This search covers 11 crystals of three elements. The target is an effective electron mass of 1.1 mₑ, within 0.1 mₑ. revPBE calculations in GPAW are run for one candidate at a time. All calculations start from structures that PBEsol had already relaxed.

Earlier calculations provide one minimum direct gap per candidate. The table lists these values.

| candidate | structure | minimum direct gap (eV) |
|---|---|---|
| Li2TeO4 | Cmcm | 2.21 |
| Mg3Hf2O7 | Cmc2_1 | 4.72 |
| HfSO | P2_13 | 3.63 |
| MgZn2Se3 | P3m1 | 1.68 |
| Mg3Te2Se | P-3m1 | 1.58 |
| ZnHg2Te3 | C2 | 0.83 |
| CsRb3Se6 | Cm | 0.96 |
| SiCO4 | F-43m | 6.34 |
| TiSiO4 | F-43m | 4.22 |
| Ga5As3P2 | Cm | 1.13 |
| SrClF | P4/nmm | 6.07 |

The choice of candidates follows a trend seen in earlier results for crystals of three elements. In these, a larger minimum direct gap usually comes with a larger effective electron mass. The calculation for Mg3Hf2O7 comes first. It yields 0.4 mₑ. The result falls short of the target. So we choose SrClF, whose minimum direct gap is larger at 6.07 eV. Its result is 0.6 mₑ. This is too low. A crystal with a larger minimum direct gap is next: SiCO4, with 6.34 eV. It gives 1.1 mₑ. The tolerance is met by this crystal. The search took three runs in total.